At which strain along [11-20] under uniaxial stress does the volume per atom of W2Mo2Te3Se5 (P3m1) reach 22.20 Å³, within 0.03 Å³? We answered this with calculations using rev-vdW-DF2 in VASP. The available runs are restricted to -3, -2, -1 and 0 %, and intermediate settings were not computed.

The search began at 0 %, where the value is 22.28 Å³.

So far the result is too high. Because stretching a crystal usually gives it more volume, the search continued with -2 % and obtained 22.00 Å³.

A linear estimate from the last two runs points to about -0.6 %. We used -1 %, as near to this as possible, and found 22.14 Å³.

Between the neighbouring settings -1 % and 0 % the result crosses the target of 22.20 Å³, but neither lies within the tolerance, so no available setting fits. Of the two, -1 % comes closest with 22.14 Å³, and a linear estimate puts the target at about -0.6 %.